Calculations with r2SCAN in VASP serve to find the biaxial strain in its plane that brings the maximum zone-centre phonon frequency without LO shift of BiSbTeSe2 (single layer) to 198.12 cm⁻¹, to within 1.00 cm⁻¹. Calculations are available only at -2, -1, 0, +1 and +2 %, so the answer must be chosen from these settings.

Starting at 0 % gives 188.23 cm⁻¹. The value is below the target. As a single point gives no direction, the next run is at +2 %, which yields 177.94 cm⁻¹. The last two points, joined by a straight line, meet the target at roughly -1.9 %. The closest available setting is -2 %, with a result of 198.64 cm⁻¹. This agrees with the target of 198.12 cm⁻¹ within the tolerance, so the search ends after three runs.